Among 12 crystals of space group P-4m2, one with a minimum direct gap of 0.975 eV, within 0.100 eV, was sought. Each candidate was calculated in turn with r2SCAN in VASP 6.6.1.

The formation energy of each candidate was known from earlier calculations and is listed below.

| candidate | formation energy (eV/atom) |
|---|---|
| ScAl5N6 | -1.6512 |
| LiIn3Sb2Te2 | -0.5108 |
| MgCu2Te2 | -0.3423 |
| Cs2K3AgTeO2 | -1.1171 |
| Al3InSb2As2 | -0.3622 |
| ScIn5N6 | -0.4059 |
| ZrHf3O8 | -3.8522 |
| SiC3 | 0.3825 |
| ScGa5N6 | -0.8355 |
| AlGa3P4 | -0.5765 |
| InBN2 | -0.0969 |
| Be2SeS | -1.0681 |

The choice of the next candidate was guided by earlier results for crystals of space group P-4m2: in these, a higher formation energy was mostly found together with a smaller minimum direct gap.

First, MgCu2Te2 was calculated, giving 0.178 eV. Being too low, this pointed to a crystal with a lower formation energy. The choice was Be2SeS, with -1.0681 eV/atom, and it gave 3.217 eV. A straight line through the last two results put the target at a formation energy of about -0.5326 eV/atom. Of the crystals left, LiIn3Sb2Te2 came nearest (-0.5108 eV/atom), and it gave 0.575 eV. The straight line through the two latest results met the target at a formation energy of about -0.5952 eV/atom, and AlGa3P4, at -0.5765 eV/atom, was the nearest candidate left. It gave 1.916 eV. The search ended without a match. Based on the results obtained and the rule that guided the search, the wanted crystal was expected to have a formation energy between -0.5765 eV/atom and -0.5108 eV/atom, but none of the untried candidates fell in that range. The closest result was that of LiIn3Sb2Te2, at 0.575 eV.